The aim is to find the pressure at which the lattice parameter a of Si (diamond) reaches 5.314 Å, to within 0.008 Å. This is determined from calculations with spline MEAM in LAMMPS. Runs can be carried out at 0, 1.5, 3, 4.5 and 6 GPa, and nowhere in between.

The search begins at 0 GPa, which gives 5.431 Å. At this stage the result is too high. It is known that pressure usually shortens the lattice parameters, so the search moved to 1.5 GPa, which gave 5.400 Å. The last two runs, joined by a straight line, reach the target at approximately 5.7 GPa. The next run is therefore at 6 GPa, which gives 5.293 Å. A linear estimate from the last two runs puts the target at roughly 5.1 GPa. The closest setting available is 4.5 GPa, and it gives 5.331 Å. No available setting reaches 5.314 Å within the tolerance. The adjacent settings 4.5 GPa and 6 GPa give results on either side of it. Setting 4.5 GPa is the closer, with 5.331 Å, and a linear estimate between the two gives about 5.2 GPa.

Below is the full set of runs, listed in the order performed.

```
pressure (GPa),a (Å)
0,5.431
1.5,5.400
6,5.293
4.5,5.331
```